### Finding the biaxial strain in the (100) plane that gives TiO2 (Pbcn) the wanted in-plane stress

We want the biaxial strain in the (100) plane at which TiO2 (Pbcn) has an in-plane stress of -4.4 GPa, within 0.4 GPa. The calculations for this are done with MACE-MPA-0 in MACE 0.3.16. We can only run the calculations at the following settings: -1.5, -0.75, +0.75 and +1.5 %. Values in between are not available.

At +0.75 %, the first calculation gives 2.1 GPa. The current result is too high. We can use what we know, namely that more stretching needs more tensile stress, to pick -1.5 % as the next setting. It gives -4.3 GPa. Good, that lies within the tolerance of the target value. The search ends here.